Among 9 crystals that contain germanium, we seek one whose mean nearest-neighbour distance equals 2.29 Å within 0.03 Å. The mean nearest-neighbour distance is computed with vdW-DF-C09 in SIESTA, for a single candidate per run. For every candidate, the mean atomic mass is known beforehand. It is given in the following table.

| candidate | mean atomic mass (u) |
|---|---|
| ScGe2SbTe5 (P3m1) | 106 |
| ZnCu2GeS4 (I-42m) | 49 |
| GeSe2 (rutile) | 77 |
| Ge5Sn3 (R3m) | 90 |
| GeSnS2 (Pmn2_1) | 64 |
| Ga2Ge2S5 (P-3m1) | 49 |
| GeSn3C2 (Imm2) | 75 |
| GeBi2Te2Se2 (R3m) | 129 |
| Ge3Te2Se (P3m1) | 92 |

For crystals that contain germanium, earlier results indicate that the mean nearest-neighbour distance is mostly larger when the mean atomic mass is higher. The next candidate is chosen with this in mind. Run 1: Ge5Sn3, which gives 2.58 Å. That is too high, so a crystal with a lower mean atomic mass is next: GeSnS2, with a mean atomic mass of 64 u. It gives 2.58 Å. We are above the target and go to a lower mean atomic mass: the calculation for ZnCu2GeS4, with a mean atomic mass of 49 u, yields 2.29 Å. Hence this crystal is the one we set out to find, and the search ends.